Mean nearest-neighbour distance among crystals that contain lanthanum

Calculations with PET-OMat-S in UPET, done one candidate at a time, are used to find which of 9 crystals that contain lanthanum has a mean nearest-neighbour distance of 3.5803 Å within 0.0300 Å.

Below, the candidates appear with their mean atomic mass, which is known in advance.

| candidate | mean atomic mass (u) |
|---|---|
| La2C3 (I-43d) | 62.8 |
| LaYCo6Sn4 (P6/mmm) | 88.0 |
| LaMnCuGe2 (I-4m2) | 80.5 |
| LaGaIn (P-6m2) | 107.8 |
| La3Pb (Cu3Au type) | 156.0 |
| La3Fe4Ru4B6 (Fmm2) | 65.2 |
| LaCuSn (P6_3/mmc) | 107.1 |
| NaLaS2 (R-3m) | 56.5 |
| BaLaCo2O6 (P4/mmm) | 49.0 |

Earlier results for crystals that contain lanthanum show that those with a higher mean atomic mass mostly have a larger mean nearest-neighbour distance. This guides the choice among the candidates.

The search opens with La3Fe4Ru4B6, whose mean nearest-neighbour distance comes out as 2.2481 Å. Since the result falls short of the target, La3Pb follows, its mean atomic mass being higher at 156.0 u. The result is 3.5932 Å. That value meets the target of 3.5803 Å, so this crystal is the one looked for.